We looked for the biaxial strain in the (110) plane at which the volume per atom of CoRuSiGe (P4mm) comes to 12.296 Å³, give or take 0.030 Å³. All runs were done with PBEsol in GPAW. The available runs cover -3, -2, -1 and 0 %, and nothing in between or beyond.

At 0 %, the first result is 12.731 Å³. The value so far is too high. Since stretching a crystal usually gives it more volume, the next setting to try is -1 %, which gives 12.557 Å³. That moved toward the target but fell short, so we continue to -3 % and get 12.224 Å³. With the target between the values at -3 % and -1 %, the next run goes to -2 % and comes out at 12.388 Å³. The results for -3 % and -2 % bracket the target of 12.296 Å³, and there is no setting between them. Neither is within the tolerance, so the search stops without a match. The nearest result is 12.224 Å³, from -3 %. Connecting the two results by a straight line, the target is met at about -2.6 %.